## Selecting from films that contain oxygen by electron affinity

Among 14 films that contain oxygen, one with an electron affinity of 1.73 eV, within 0.10 eV, is sought. Candidates are calculated one at a time with PBE in SIESTA. Before these calculations, the structures were relaxed with PBEsol. The following table gives, for each candidate, the band gap obtained in earlier calculations.

| candidate | crystal structure | film | band gap (eV) |
|---|---|---|---|
| WSiO4(110) | I4_1md | 8.7 Å | 0.4 |
| Sc2GaInO6(10-10) | P-3m1 | 11.7 Å | 2.1 |
| Ga2SiGeO7(010) | Cm | 4.1 Å | 1.8 |
| BaSrZn2S2O2(010) | Amm2 | 7.7 Å | 2.4 |
| AlInCdO4(11-20) | R3m | 6.6 Å | 1.4 |
| SrHfO3(100) | I4/mcm | 8.6 Å | 3.9 |
| MgHgO2(11-20) | P3m1 | 10.1 Å | 0.6 |
| GaInO3(100) | C2/m | 6.3 Å | 2.0 |
| LaTaO4(010) | Cmc2_1 | 22.0 Å | 3.2 |
| Bi2SeO2(101) | I4/mmm | 11.1 Å | 1.4 |
| LuNbO4(110) | I4_1/amd | 7.6 Å | 3.6 |
| Al2SiGeO7(010) | Cm | 3.9 Å | 1.1 |
| CaMgO2(10-10) | R-3m | 5.5 Å | 2.4 |
| TaAlO4(010) | Pbcn | 16.9 Å | 3.2 |

Among films that contain oxygen, a larger band gap has mostly come with a smaller electron affinity in earlier results, which guides the selection.

Starting with Bi2SeO2(101), the result is 3.14 eV.

Since the result lies above the target, the next candidate should have a larger band gap. The choice is CaMgO2(10-10) (2.4 eV), giving 1.68 eV.

With this value inside the tolerance, the search is complete after two runs.